## Looking through sheets that contain selenium for the electron affinity we are after

We have 12 sheets that contain selenium. We want one with an electron affinity of 5.61 eV, give or take 0.06 eV. Each candidate is calculated separately with PBEsol+D3(BJ) in GPAW. The atoms were not relaxed in these runs. That step had been done before, with PBE+D3(BJ). Here is the band gap of each candidate. We know these from earlier calculations.

```
candidate	form	band gap (eV)
Bi2TeSe2	2 layers	0.695
GaInSe2	4 layers	0.597
Sb2Te2Se	3 layers	0.221
Sb4Se3S3	2 layers	0.292
GeSn2Se6	2 layers	0.182
GeAsSe	2 layers	1.588
Ga2SeS	4 layers	1.368
GaSe	2 layers	1.444
SnSe2	2 layers	0.591
InSe	parallel, Se over Se	1.160
BiSbSe3	single layer	0.701
Bi2Se2S	parallel, Se over Se	0.707
```

Here is a rule of thumb for sheets that contain selenium. When the band gap is larger, the electron affinity is mostly smaller. Earlier results support this, and we use it to choose. The search begins with Sb2Te2Se. Its electron affinity is 4.51 eV. That is too low. So we want a crystal whose band gap is smaller. We take GeSn2Se6, with a band gap of 0.182 eV. It gives 5.58 eV. This meets 5.61 eV within the tolerance. So the search has found its crystal.